This search asks which pressure gives AuBi3 (P4/mmm) a mean nearest-neighbour distance of 2.8950 Å, within 0.0020 Å. The calculations are done with WC in SIESTA. Runs can be done at 0, 1, 2, 3 and 4 GPa, but not at any setting in between or beyond.

At 3 GPa, the first result is 2.8648 Å. So far the value is too low. Since pressure usually brings the atoms closer together, the next setting to try is 2 GPa, which gives 2.8742 Å. Drawing a straight line through the last two points puts the target near -0.2 GPa, so we run at 0 GPa, the closest setting available, and get 2.8942 Å. That is close enough to the target of 2.8950 Å, so the search ends after three runs.